## Candidates from crystals that contain oxygen with a required maximum zone-centre phonon frequency without LO shift

The question here is which of 13 crystals that contain oxygen has a maximum zone-centre phonon frequency without LO shift of 578.2 cm⁻¹, within 10.0 cm⁻¹. The maximum zone-centre phonon frequency without LO shift is calculated one candidate at a time with PBEsol in VASP 6.6.1. The table below gives the mean nearest-neighbour distance of the candidates, as obtained in earlier calculations.

```
candidate,structure,mean nearest-neighbour distance (Å)
Ca6TiO8,Fm-3m,2.186
SrTiSnPbO6,P4mm,2.097
K2NbBiO6,Fm-3m,2.169
GeO2,P4_32_12,1.753
CaHfAl2O6,P4/mmm,1.960
LiHg3O2,R-3m,2.039
BaNb2PbO6,P4/mmm,2.194
Ga3InCd2O8,R-3m,2.046
BiVO4,I4_1/a,1.843
LuGa2InO6,P-3m1,1.988
LiLuO2,I4_1/amd,2.170
SrTaO3,cubic perovskite,2.178
LiAgO,half-Heusler,2.299
```

For crystals that contain oxygen, previous results indicate that the maximum zone-centre phonon frequency without LO shift is mostly lower where the mean nearest-neighbour distance is larger. This trend is used to choose candidates.

The first candidate is LiHg3O2, and its maximum zone-centre phonon frequency without LO shift comes out as 712.7 cm⁻¹. To bring the value down, we go to a larger mean nearest-neighbour distance. The candidate K2NbBiO6, at 2.169 Å, gives 801.4 cm⁻¹. The result for K2NbBiO6 moved away from the target, against the rule of thumb. The mean nearest-neighbour distance is evidently not all that counts, and the search continues. Since the value is too high, the next candidate is LiAgO, with a larger mean nearest-neighbour distance of 2.299 Å. Its result is 261.2 cm⁻¹. Following a straight line through the last two results, the target should lie near a mean nearest-neighbour distance of 2.223 Å. The closest remaining candidate, BaNb2PbO6 at 2.194 Å, gives 579.2 cm⁻¹. BaNb2PbO6 meets the target with 579.2 cm⁻¹.